Among 12 crystals that contain potassium, the search looks for one with a volume per atom of 29.99 Å³, within 0.80 Å³. Each candidate is calculated separately with PBE in VASP. Already known for every candidate is the mean atomic mass, listed here:

```
candidate	structure	mean atomic mass (u)
K2NbSbO6	Fm-3m	38.9
KNaHI	P4mm	47.5
K8Sb5P	Cm	68.0
K2WBr2Cl4	I4/mmm	62.6
K2GaNiAs2	Cmce	59.4
K6ZnS4	P6_3mc	38.9
KPd2O3	R-3m	50.0
KH2N	P2_1/m	13.8
KW3O9	P6mm	56.5
K2TaBiO6	Fm-3m	56.4
KLaAl2As2	Pm	63.6
KNiF3	P4/mmm	31.0
```

The choice of candidate follows a trend from earlier results for crystals that contain potassium: where the mean atomic mass is higher, the volume per atom is mostly larger as well. The first run, for KLaAl2As2, yields a volume per atom of 32.07 Å³. Too high. The next candidate, K2WBr2Cl4, has a lower mean atomic mass of 62.6 u and gives 29.50 Å³. The result is close enough to the target, and the search stops at this crystal.